Picking a candidate from films that contain aluminium by ionisation energy

Which of these 11 films that contain aluminium has an ionisation energy of 6.7 eV, to within 0.1 eV? We find out by calculating candidates one after another with LDA in GPAW 26.7.0.

Earlier calculations give the following band gap for each candidate.

```
candidate        crystal structure    film  band gap (eV)
Al3Sb2As(010)                 Imm2  19.0 Å           0.56
ScAlN2(11-20)                P-6m2   3.5 Å           1.20
Al2In2As3P(010)                 Cm   6.1 Å           0.38
Sc2AlN3(001)                  Cmcm   8.7 Å           0.55
AlGa4As5(010)                   Cm   4.0 Å           1.56
Al2O3(0001)                   R-3c   8.6 Å           4.77
Ga3AlAs4(010)                   Cm   6.0 Å           0.80
AlInSbP(11-20)                 R3m   4.2 Å           1.64
Al2AsP(11-20)                 P3m1   9.8 Å           1.63
AlBAs2(11-20)                  R3m   5.5 Å           0.45
Al3GaSbAs3(010)                 Cm   8.1 Å           0.89
```

The choice is guided by earlier results for films that contain aluminium, where a larger band gap usually came with a higher ionisation energy.

For the first candidate, Al3Sb2As(010), the ionisation energy is 5.1 eV. Below target, so on to AlInSbP(11-20), where the band gap is larger (1.64 eV). It gives 5.5 eV. Too low. Next is Al2O3(0001), whose band gap is larger at 4.77 eV, and it gives 6.7 eV. So this is the one, and the search ends here.